### Adjusting the strain along [100] under uniaxial stress to reach a set density in CoNiSiGe (Pmc2_1)

The aim was to find the strain along [100] under uniaxial stress for which CoNiSiGe (Pmc2_1) has a density of 7.330 g/cm³, to a tolerance of 0.006 g/cm³. Calculations were carried out with PET-MAD-S 1.6 in UPET. Runs are available at -1.5, 0, +1.5 and +3 % and at no other settings.

We began at 0 %, which yielded 7.343 g/cm³.

The next setting, +1.5 %, was selected on physical grounds: the value so far was too high, and stretching a crystal usually lowers its density. This run gave 7.311 g/cm³. Although the target of 7.330 g/cm³ is bracketed by the results for 0 % and +1.5 %, two neighbouring settings, neither lies within the tolerance, so the search stops without a match. The closest result is 7.343 g/cm³, obtained with 0 %. Interpolating linearly, the target would be reached at roughly +0.6 %.